## Which pressure gives Mn3RhN (Pm-3m) the wanted lattice parameter a

The target is a lattice parameter a of 3.7154 Å for Mn3RhN (Pm-3m), within 0.0020 Å, and the setting to find is the pressure. The runs used r2SCAN in VASP 6.6.1. We can only run the calculations at 0, 3, 6 and 12 GPa.

The first setting is 0 GPa. The result is 3.7258 Å. The value so far is too high. Since pressure usually shortens the lattice parameters, the next run was 6 GPa, which gave 3.7029 Å. Drawing a straight line through the last two results puts the target near 2.7 GPa. I ran the nearest setting, 3 GPa, and got 3.7142 Å. That is close enough to 3.7154 Å, so no further runs are needed.